Screening crystals with the half-Heusler structure for a specified minimum optical phonon frequency

Which of 9 crystals with the half-Heusler structure has a minimum optical phonon frequency of 190.72 cm⁻¹, within 3.00 cm⁻¹? The minimum optical phonon frequency is calculated with PET-OMAD-S in UPET, one candidate at a time.

The mean atomic mass of each candidate is already known:

| candidate | mean atomic mass (u) |
|---|---|
| MgNiBi | 97 |
| YPdBi | 135 |
| YGaPb | 122 |
| InAuPd | 139 |
| ScAuGe | 105 |
| MgCuBi | 99 |
| LiCdN | 44 |
| GaInPt | 127 |
| TiIrSb | 121 |

For crystals with the half-Heusler structure, earlier results link a higher mean atomic mass to a lower minimum optical phonon frequency in most cases. The choice follows this rule.

First candidate: InAuPd. Its minimum optical phonon frequency comes out as 115.30 cm⁻¹. The value lies below the target, so MgCuBi is chosen for its lower mean atomic mass, 99 u. It yields 139.09 cm⁻¹. The result lies below the target, so MgNiBi is tried next, as its mean atomic mass is lower (97 u). It gives 157.52 cm⁻¹. The value falls short of the target, so the next candidate has a lower mean atomic mass. LiCdN, at 44 u, gives 294.75 cm⁻¹. No crystal met the search. The wanted mean atomic mass, inferred from the results and the rule guiding the search, lies between 44 u and 97 u. No remaining candidate has a value in that range. The result nearest to it was MgNiBi's, 157.52 cm⁻¹.